**Screening crystals of two elements for a given density**

The aim is to find which of 12 crystals of two elements has a density of 2.427 g/cm³, within 0.400 g/cm³. The density is calculated with PBE in the unnamed plane-wave code, one candidate at a time.

The following table gives the known mean atomic mass of every candidate.

```
candidate           mean atomic mass (u)
Ta2F (P-3m1)                         127
CsOs (R-3m)                          162
Bi3Sb2 (P-3m1)                       174
Rh3Os5 (P1)                          157
NaH (CsCl type)                       12
Pt3Se2 (P4/mmm)                      149
ZrH4 (Pm-3m)                          19
Si2S3 (P-3m1)                         30
Ru3As (Cu3Au type)                    95
KI (Imm2)                             83
WS (I4/mmm)                          108
Sc2Ta (P-3m1)                         90
```

Earlier results for crystals of two elements indicate that the mean atomic mass and the density mostly rise together. Candidates with a higher mean atomic mass are therefore expected to have a higher density.

For the first candidate, KI, the calculated density is 2.979 g/cm³. The result lies above the target, so the search turns to Si2S3, whose mean atomic mass of 30 u is lower. Its calculated value is 2.681 g/cm³. This crystal meets the target of 2.427 g/cm³ within the tolerance, and the search ends after two runs.